Strain along [11-20] under uniaxial stress and the density of SiGe2Sn (P3m1)

The aim was to find the strain along [11-20] under uniaxial stress at which the density of SiGe2Sn (P3m1) reached 4.885 g/cm³, within 0.007 g/cm³. Each run was an r2SCAN calculation in the unnamed plane-wave code. Runs were possible only at -2.4, -1.2, 0, +1.2 and +2.4 %.

The first calculation was done at 0 % and gave 4.848 g/cm³. The last value was too low. The next setting, −1.2 %, was taken from the side indicated by the fact that stretching a crystal usually lowers its density, and the run gave 4.883 g/cm³. That value was close enough to 4.885 g/cm³, and the search stopped there, having taken two runs.